## Selecting from crystals that contain zinc by density of states near the Fermi level

Which of 12 crystals that contain zinc has a density of states near the Fermi level of 0.215 states/eV per atom, within 0.030 states/eV per atom? We calculate the density of states near the Fermi level one candidate at a time with RPBE in SIESTA 5.4.2.

We start from the volume per atom of the candidates, which earlier calculations provide and the following table shows.

```
candidate,volume per atom (Å³)
MgZn4GaOs2 (R-3m),15.08
Zn4GaAuOs2 (R-3m),15.10
ZnNiPCl (I-4m2),17.50
Zn4GaHgOs2 (R-3m),15.37
Zn4GaCdOs2 (R-3m),15.42
ZnN2 (I4/mmm),21.19
Y6ZnAg (P-6m2),28.25
La2ZnAgSb4 (P-4m2),27.90
CaLiZn2 (F-43m),18.96
Zn2Cu (cubic Laves),14.49
Zr2Zn (I4/mmm),20.96
Zn3InAs2P (P-6m2),22.76
```

We let earlier results guide the choice: for crystals that contain zinc, the density of states near the Fermi level is mostly higher where the volume per atom is larger.

We start with Zr2Zn, which gives 1.093 states/eV per atom.

Too high, so we turn to a smaller volume per atom and pick Zn2Cu (14.49 Å³). The result is 0.220 states/eV per atom.

With this the target 0.215 states/eV per atom is reached, and this crystal is our answer. The search uses two runs.